We want the share of Mg replaced by Al at which the lattice parameter a of Mg (hcp) comes to 3.0237 Å, give or take 0.0200 Å. Calculations with CHGNet 0.3.0 in the chgnet package should tell us. Keep in mind that the calculations can only be done at 0, 25, 50, 75 and 100 %.

First up is 0 %, giving 3.2060 Å. Too high at the very first setting, which was already at the edge of the range. So the search can only continue on one side, and 25 % is the next stop. It returns 3.0970 Å.

A straight line through the last two runs reaches the target at about 42 %. The nearest available setting is 50 %, which gives 3.0114 Å. The search ends here, since this is within the tolerance. Total: three runs.